For InGaZnO4 (R3m), we looked for the biaxial strain in the (0001) plane at which the mean nearest-neighbour distance was 1.990 Å, give or take 0.001 Å. We ran PET-OMAD-S in UPET at one setting after another. We restricted ourselves to -1.5, -0.75, 0, +0.75 and +1.5 %, because no calculations could be carried out at any other setting.

The first run, at 0 %, gave 1.985 Å. We were too low at this stage. Since stretching a crystal usually moves its atoms apart, we moved to +1.5 %, on the side that should correct this. That run gave 1.990 Å. That was close enough, and the search ended here.